Among 10 crystals that contain vanadium, we look for one with a mean nearest-neighbour distance of 1.72 Å, within 0.02 Å, calculating the mean nearest-neighbour distance with PBEsol in Quantum ESPRESSO for one candidate at a time.

The mean atomic mass is already known for every candidate and is listed below.

```
candidate                  mean atomic mass (u)
Nb5VNi2 (P-4m2)                           79.11
ZrTi2VC4 (C2/m)                           35.74
Sr2VAlO6 (Fm-3m)                          34.92
V2MoO8 (Cmm2)                             29.62
VGaO3 (R-3)                               33.73
V2AsC (P6_3/mmc)                          47.20
VGaO2 (R-3m)                              38.17
TaNb2VSe10 (Pm)                           86.24
VPbSe3 (cubic perovskite)                 99.01
TaVSe5 (C2/m)                             89.54
```

We are guided by earlier results for crystals that contain vanadium, in which a higher mean atomic mass mostly came with a larger mean nearest-neighbour distance. The search starts with VGaO3, which gives 1.93 Å. Since the value is too high, the next candidate should have a lower mean atomic mass. We chose V2MoO8, with 29.62 u, and found 1.73 Å. The result falls within the tolerance, so this is the crystal the search was after.